Which of 12 indium-doped crystals reaches a substitution energy of 4.55 eV, within 0.20 eV? We compute candidates one by one using PBE+D3(BJ) in VASP. The table lists the change in volume per atom of every candidate, taken from earlier calculations.

| candidate | crystal structure | defect | change in volume (%) |
|---|---|---|---|
| ZrPtSe4 | P-3m1 | In-doped, cell of 24 atoms | 2.932 |
| TaNbSe3S | P3m1 | In-doped, cell of 24 atoms | 2.709 |
| ZnSnTe2 | R3m | In-doped, cell of 28 atoms | 1.349 |
| TaWSe2S2 | P-6m2 | In-doped, cell of 24 atoms | 2.366 |
| ReMo3S8 | Pmm2 | In-doped, cell of 24 atoms | 2.803 |
| PtSnS4 | P3m1 | In-doped, cell of 36 atoms | -1.791 |
| NbMo3S8 | Pmm2 | In-doped, cell of 24 atoms | 3.856 |
| NbWTe2Se2 | P-6m2 | In-doped, cell of 24 atoms | 2.230 |
| TiMoSeS3 | P3m1 | In-doped, cell of 24 atoms | 2.482 |
| NbWSe2S2 | P3m1 | In-doped, cell of 24 atoms | 2.185 |
| W2Mo2Se3S5 | Cm | In-doped, cell of 24 atoms | 3.619 |
| ZrSnSe4 | P2/m | In-doped, cell of 24 atoms | -0.464 |

Within indium-doped crystals, earlier results show that a larger change in volume per atom mostly means a higher substitution energy. The search relies on this rule for these crystals only.

We begin the search at In-doped ZnSnTe2, which yields 0.46 eV. Below target, so a larger change in volume per atom is next: In-doped NbMo3S8 (3.856 %) gives 5.20 eV. Linear estimate: a change in volume per atom of about 3.512 %. Nearest remaining candidate: In-doped W2Mo2Se3S5 (3.619 %). Result: 5.11 eV. We need a lower value and turn to In-doped ZrPtSe4, with a smaller change in volume per atom of 2.932 %. It returns 0.55 eV. The search ends with no match after four runs. Judging by the results and the guiding rule, the wanted change in volume per atom lies between 2.932 % and 3.619 %, but the untried candidates offer nothing there. The best result remains 5.11 eV for In-doped W2Mo2Se3S5.